## Tuning the volume per atom of Mg2TiGeO6 (R3) by biaxial strain in the (10-10) plane

Runs with PBE in VASP search for the biaxial strain in the (10-10) plane that brings the volume per atom of Mg2TiGeO6 (R3) to 10.131 Å³, within 0.020 Å³. The available settings are -2.4, -1.6, -0.8 and 0 %, and nothing in between can be run.

A first calculation at 0 % returns 10.300 Å³. So far the result is too high, and stretching a crystal usually gives it more volume. That points to −1.6 %, which gives 10.090 Å³.

The target lies between the results at −1.6 % and 0 %. So −0.8 %, between them, comes next. It gives 10.194 Å³. Between −1.6 % and −0.8 %, two neighbouring settings, the result passes 10.131 Å³. Neither is close enough. −1.6 % is nearest, with 10.090 Å³. By a straight line, the target would be reached at about −1.28 %.

Below, each run from the text above appears in sequence.

```
strain (%)	volume per atom (Å³)
0	10.300
-1.6	10.090
-0.8	10.194
```